Question for this entry: which of the 11 crystals of space group Imma reaches a mean nearest-neighbour distance of 2.114 Å (within 0.030 Å)? Each candidate gets its own PBEsol calculation in VASP. The table below gives the mean atomic mass of each candidate, which I already had.

| candidate | mean atomic mass (u) |
|---|---|
| AlCuSnO4 | 39.0 |
| Sr3SiO | 61.4 |
| SrHfO3 | 62.8 |
| Zr2HfN4 | 59.6 |
| FePtB2 | 68.1 |
| BaZrSi2O7 | 36.1 |
| Cr2FeO4 | 32.0 |
| TiAlCu | 46.1 |
| Sr2BiSb2P | 109.8 |
| TiVRe | 95.0 |
| Zr3TiN4 | 47.2 |

From what I have seen before for crystals of space group Imma, the mean atomic mass and the mean nearest-neighbour distance tend to rise together. I pick candidates on that basis.

I started with SrHfO3 and got 2.153 Å.

That is too high, so next is a crystal with a lower mean atomic mass: Zr2HfN4, at 59.6 u. It gives 2.117 Å.

Close enough to 2.114 Å. This is the one.